# Candidates for a target elastic constant C12 among crystals that contain magnesium

Candidates: 12 crystals that contain magnesium. The elastic constant C12 of each is calculated in turn with WC in GPAW 26.7.0 until one reaches 41.7 GPa within 3.0 GPa. Candidate mean nearest-neighbour distances from earlier calculations are tabulated below.

| candidate | structure | mean nearest-neighbour distance (Å) |
|---|---|---|
| MgTiO3 | cubic perovskite | 2.062 |
| Mg2Pb | antifluorite | 2.955 |
| MgSe | zinc blende | 2.571 |
| MgTe | zinc blende | 2.788 |
| Mg2Ge | antifluorite | 2.760 |
| MgS | zinc blende | 2.448 |
| Mg3ZnO4 | Pm-3m | 2.117 |
| Mg2Sn | antifluorite | 2.919 |
| LiMg | CsCl type | 2.970 |
| Mg2Si | antifluorite | 2.741 |
| MgTe | wurtzite | 2.786 |
| Mg2C | antifluorite | 2.350 |

The choice of candidate follows a trend seen in earlier results for crystals that contain magnesium. There, a larger mean nearest-neighbour distance mostly comes with a lower elastic constant C12. The first candidate is MgTe (wurtzite), with an elastic constant C12 of 30.9 GPa. Since the value falls short of the target, Mg2Si is chosen next for its smaller mean nearest-neighbour distance of 2.741 Å. Result: 24.6 GPa. The value for Mg2Si is further from the target than before, which the rule of thumb does not predict. Other factors besides the mean nearest-neighbour distance apply, and the search proceeds. To raise the value, a crystal with a smaller mean nearest-neighbour distance is taken: MgS, at 2.448 Å. Its result is 51.8 GPa. Joining the last two results by a straight line gives a mean nearest-neighbour distance of roughly 2.557 Å for the target. The closest candidate left is MgSe, with 2.571 Å. It gives 42.4 GPa. The target of 41.7 GPa is met by this crystal, and the search stops here.